Selecting by mean nearest-neighbour distance from a set of crystals of space group R-3m

We look for a crystal with a mean nearest-neighbour distance of 2.0690 Å, give or take 0.0400 Å, among 12 crystals of space group R-3m. The calculations use PET-OMAD-S+D3(BJ) in UPET 0.3.1 and are done for one candidate at a time. To guide the search, we use the mean atomic mass of each candidate, which is already available:

```
candidate  mean atomic mass (u)
ZnSnN2                       53
Sb2Te3                      125
Sb2Te2Se                    116
ZnGeN2                       42
Y2Al5InN8                    34
YAl3N4                       28
ScInN2                       47
ZrNCl                        47
LaOF                         58
InAlN2                       42
CuScO2                       35
Sc3Al2N5                     26
```

We can be guided by a trend seen before in crystals of space group R-3m: those with a higher mean atomic mass mostly have a larger mean nearest-neighbour distance.

Starting with InAlN2, we find a mean nearest-neighbour distance of 2.1187 Å. We are above the target, so we move to Y2Al5InN8, with a lower mean atomic mass of 34 u. Its result is 2.1194 Å. This goes against our rule of thumb: Y2Al5InN8 lies further from the target. Clearly the mean atomic mass does not decide everything, and the search goes on. We are above the target, so we move to YAl3N4, with a lower mean atomic mass of 28 u. Its result is 2.0910 Å. We have found the crystal we were looking for, which ends the search.